To find a Young's modulus of 220 GPa within 8 GPa among 13 crystals that contain oxygen, the candidates are calculated one by one with MACE-MPA-0 in MACE. Earlier calculations provide the formation energy for all candidates. These values are collected below.

| candidate | formation energy (eV/atom) |
|---|---|
| ScInSi2O7 (C2) | -2.864 |
| Hf4TiSiGeSnO16 (Pmmm) | -2.961 |
| La2YScO6 (P-3m1) | -3.299 |
| TiSi2Ge4SnO16 (Pmm2) | -2.165 |
| AlPb2SbO6 (P4/mmm) | -1.773 |
| Mg2GaIn3O8 (R-3m) | -2.069 |
| ZnCdGeSnO6 (R3) | -1.614 |
| ScInSi2O7 (C2/c) | -2.867 |
| Cu2SO (P-4m2) | -0.378 |
| Na5Ag3O4 (I4/mmm) | -0.928 |
| InAu2BiO4 (P-3m1) | -0.948 |
| Li2GeSnN2O2 (Pc) | -1.122 |
| Ba2ZrSnO6 (Fm-3m) | -2.881 |

Among crystals that contain oxygen, a higher formation energy mostly goes with a smaller value of Young's modulus, according to earlier results. The search makes use of this.

First, Li2GeSnN2O2 is calculated, giving a Young's modulus of 112 GPa. Because the result is too low, TiSi2Ge4SnO16 is calculated next. Its formation energy of -2.165 eV/atom is lower, and it yields 327 GPa. A straight line through the previous two results reaches the target at a formation energy of about -1.646 eV/atom. Calculating ZnCdGeSnO6, the closest remaining candidate at -1.614 eV/atom, gives 112 GPa. A straight line through the last two results places the target at a formation energy of about -1.891 eV/atom. Of the remaining candidates, AlPb2SbO6 comes closest with -1.773 eV/atom, and it gives 220 GPa. This crystal matches the target 220 GPa, so the search stops here after four runs.